The mean nearest-neighbour distance of GaBAs2 (R3m) depends on the strain along [0001] under uniaxial stress. Which strain along [0001] under uniaxial stress gives 2.188 Å, within 0.002 Å? r2SCAN calculations in VASP 6.6.1 are used to find out. Runs are available only at -1.5, 0, +1.5 and +3 %.

First run: +3 %, giving 2.200 Å.

Current value: too high. It is known that stretching a crystal usually moves its atoms apart. That points to 0 %, which gives 2.179 Å.

A straight line through the two latest runs meets the target at about +1.3 %. At +1.5 %, the nearest setting, the run gives 2.189 Å.

This is within the tolerance. The search ends.

All runs are listed below in the order in which they were made.

```
strain (%)  mean nearest-neighbour distance (Å)
3                                         2.200
0                                         2.179
1.5                                       2.189
```